# Setting biaxial strain in the (001) plane for a target in-plane stress in ZrHf2NbN4 (P2/m)

Which biaxial strain in the (001) plane gives ZrHf2NbN4 (P2/m) an in-plane stress of -5.67 GPa? The tolerance is 1.00 GPa. Runs with PBE in CP2K settle this. Each run must use one of the settings -2.4, -1.2, +1.2 and +2.4 %.

Run one is at +1.2 %. It gives 5.35 GPa.

It is known that more stretching needs more tensile stress. The value reached so far is too high. The next run therefore uses -2.4 %. Its result is -12.29 GPa.

A straight line through the last two runs reaches the target at about -1.0 %. The nearest available setting is -1.2 %. It gives -5.87 GPa.

The result matches the target of -5.67 GPa within the tolerance. The search stops after three runs.